At which biaxial strain in the (001) plane does the density of Y2Si2O7 (C2/m) come to 3.977 g/cm³, within 0.007 g/cm³? Calculations with PBEsol, carried out in Quantum ESPRESSO, are used to answer this. Runs are possible at -1.5, 0, +1.5 and +3 %, and at no intermediate or other setting.

A first run is made at 0 %. It gives 4.030 g/cm³. It is known that stretching a crystal usually lowers its density. As the value so far is too high, the next setting lies on the side this indicates, and the run at +1.5 % gives 3.981 g/cm³. This result is acceptable within the tolerance, which ends the search.